# Finding the biaxial strain in the (001) plane that gives GaP (zinc blende) a wanted density

We want to find the biaxial strain in the (001) plane at which the density of GaP (zinc blende) reaches 3.96 g/cm³, within 0.01 g/cm³. To answer this, we run calculations with PBE in VASP. The calculations are possible at -1.2, 0, +1.2 and +2.4 % and at no other setting.

At -1.2 %, our first run yields 4.07 g/cm³. So far the result is too high. We know that stretching a crystal usually lowers its density. This points to +1.2 %, which yields 3.96 g/cm³. The search stops here, with two runs in total, because this value matches 3.96 g/cm³ closely enough.